We want to find the strain along [100] under uniaxial stress at which the maximum zone-centre phonon frequency without LO shift of Cd2SeS (P-4m2) comes to 239.59 cm⁻¹, to within 0.50 cm⁻¹, using PET-OMat-S calculations in UPET. The calculations can be done at -2, -1, 0, +1 and +2 % and at no other settings.

A first run at 0 % yields 235.74 cm⁻¹.

That is too low, and one run does not tell us which way to go, so we made a second run at −2 %. It gives 240.71 cm⁻¹.

Since the results at −2 % and 0 % bracket the target, we chose −1 %, which lies between them, and obtained 238.06 cm⁻¹.

We stopped here with no setting inside the tolerance. The results for −2 % and −1 %, two neighbouring settings, lie on either side of 239.59 cm⁻¹. The closest is −2 % with 240.71 cm⁻¹, and a straight line between the two points reaches the target near −1.6 %.